Matching a required transverse speed of sound within crystals of three elements

Among 11 crystals of three elements, a crystal with a transverse speed of sound of 2.386 km/s (tolerance 0.090 km/s) is sought. Candidates are calculated one after the other with PET-OMat-S using UPET. In the following table, the volume per atom known from earlier calculations is shown for each candidate.

| candidate | volume per atom (Å³) |
|---|---|
| Ga2PbH2 (P-3m1) | 16.27 |
| LiIn2Pd (Heusler) | 18.15 |
| ScGa5N6 (Cm) | 12.23 |
| GePb3C2 (Cm) | 23.32 |
| Ni4RuSi10 (Immm) | 13.66 |
| Sc3PbC (Pm-3m) | 19.00 |
| Zr3CN2 (C2/m) | 12.44 |
| TaAl3Ni2 (P4/mmm) | 13.57 |
| Co3Ni2Si10 (I4/mmm) | 12.90 |
| Fe2NiPt5 (I4/mmm) | 14.33 |
| MgCd7Se8 (P3m1) | 29.53 |

Earlier results for crystals of three elements show that a larger volume per atom mostly goes with a lower transverse speed of sound. This is used to guide the choice of candidates. The first crystal calculated is LiIn2Pd, with a transverse speed of sound of 1.783 km/s. Too low a value calls for a smaller volume per atom, and Fe2NiPt5, with 14.33 Å³, is calculated next, yielding 2.366 km/s. This crystal is accordingly taken as the one that was looked for, and no further crystals are examined.